Finding the pressure that gives Ca2TaBiO6 (I4/m) a chosen lattice parameter c

Suppose we need the lattice parameter c of Ca2TaBiO6 (I4/m) to be 8.435 Å, within 0.006 Å. We find the pressure that achieves this by calculating with PBE in VASP 6.6.1 at one setting after another. The calculations can only be run at the following settings: 0, 2.5, 5 and 10 GPa.

Our first calculation is at 0 GPa. The result is 8.482 Å. The result so far is too high. Since pressure usually shortens the lattice parameters, the next setting should lie on the side that corrects this, so we ran 5 GPa, which gave 8.423 Å. Since the target falls between what we got at 0 GPa and at 5 GPa, the next run is at 2.5 GPa, in between. The result is 8.452 Å. Here the search stops without success. Settings 2.5 GPa and 5 GPa sit next to each other, and their results fall on either side of 8.435 Å, but neither is close enough. The nearer one is 5 GPa, which gave 8.423 Å. Drawing a straight line between the two results puts the target at roughly 4.0 GPa.